## Strain along [110] under uniaxial stress as a means of setting the density of Zr2Nb2N3 (I4/mmm)

For Zr2Nb2N3 (I4/mmm), we seek the strain along [110] under uniaxial stress that yields a density of 7.516 g/cm³ to within 0.006 g/cm³, by means of PBE calculations in VASP 6.6.1. Runs are available exclusively at 0, +1.2, +2.4 and +3.6 %, and no intermediate settings were examined.

The first calculation, at 0 %, gives 7.553 g/cm³. The present value is too high. Because stretching a crystal usually lowers its density, the appropriate next setting is +1.2 %, and this yields 7.515 g/cm³. This value meets the target within the tolerance, and no further calculations are required. Interpolation between runs places the exact target of 7.516 g/cm³ at approximately +1.17 %.